Which of 10 crystals of three elements has a band gap of 3.08 eV, within 0.20 eV? The band gap is calculated for one candidate at a time with r2SCANh in VASP. Structural relaxation had been carried out earlier with PBEsol.

The candidates and their known mean atomic masses are listed here.

```
candidate,mean atomic mass (u)
NaPF6 (Fm-3m),21.0
TiWTe8 (P422),125.3
ZrHfO4 (Pc),55.6
ZrGeO4 (Pc),38.0
Ti2N2O (Cmc2_1),27.9
BiFeO3 (R3c),62.6
AlB3N4 (P3m1),14.4
ScInN2 (Pm),46.9
Ga3SbAs2 (P3m1),80.1
LiMnCl3 (R-3),33.6
```

For crystals of three elements, earlier calculations indicate that the band gap is mostly smaller where the mean atomic mass is higher. The selection of candidates follows this trend.

The search begins with ZrHfO4, which gives 5.19 eV.

The result exceeds the target. The next candidate is therefore Ga3SbAs2, whose mean atomic mass is higher at 80.1 u, and it yields 0.46 eV.

Drawing a straight line through the two latest results gives a mean atomic mass of roughly 66.5 u. BiFeO3, with 62.6 u, is nearest among those remaining and returns 2.94 eV.

This crystal meets the target within the tolerance and is the one sought, found after three runs.